## Among films with (010) faces that contain oxygen, a crystal with the wanted ionisation energy

Which of these 9 films with (010) faces that contain oxygen has an ionisation energy of 6.60 eV, to within 0.10 eV? We work through them one at a time with AM05 in SIESTA. The atomic positions and cell shapes used here were obtained earlier with PBEsol. From earlier calculations we already know the band gap of every candidate. Here they are:

```
candidate       crystal structure    film  band gap (eV)
Ba2TaBiO6(010)               C2/m  12.1 Å           2.71
YTaO4(010)                   P2/c  10.8 Å           4.07
MgSnO2(010)                P2_1/m   5.3 Å           1.45
TaAlO4(010)                  Pbcn   5.6 Å           4.39
TaNbO5(010)                    Cm   7.7 Å           2.29
SiGeAs2O(010)                  Cc   6.3 Å           0.93
VTlO3(010)                   Pbcm  11.0 Å           2.72
ZrO2(010)                    Pnma   3.4 Å           4.25
Ge2PNO(010)                    Cc   6.2 Å           1.32
```

Among films with (010) faces that contain oxygen, a larger band gap mostly goes with a higher ionisation energy, according to earlier results. This tells us where to look first.

First up is TaAlO4(010), with a result of 7.39 eV. To bring the value down we choose a smaller band gap: YTaO4(010) has 4.07 eV and gives 7.37 eV. The result is above the target. We move to a smaller band gap and pick VTlO3(010) (2.72 eV), which gives 6.63 eV. That is close enough to 6.60 eV, and this crystal is the one we were after.